### The thickness of a film with (11-20) faces at which HgTe (wurtzite) reaches a target electron affinity

This section looks at the electron affinity of HgTe (wurtzite). We look for the thickness of a film with (11-20) faces where it equals 4.160 eV, within 0.040 eV. All runs use PBEsol in GPAW. Only the following settings are possible for the runs: 4.6, 6.9, 9.2 and 11.5 Å.

We start at 6.9 Å. The result is 3.994 eV. The value is too low. With only one run, we do not know which direction helps. We try 11.5 Å next and get 4.332 eV. One of the runs at 6.9 Å and 11.5 Å is too high and one is too low. So we choose 9.2 Å, between them. The result is 4.167 eV. This is within the tolerance, and the search is finished.

All the runs described above are listed here in order.

| thickness (Å) | electron affinity (eV) |
|---|---|
| 6.9 | 3.994 |
| 11.5 | 4.332 |
| 9.2 | 4.167 |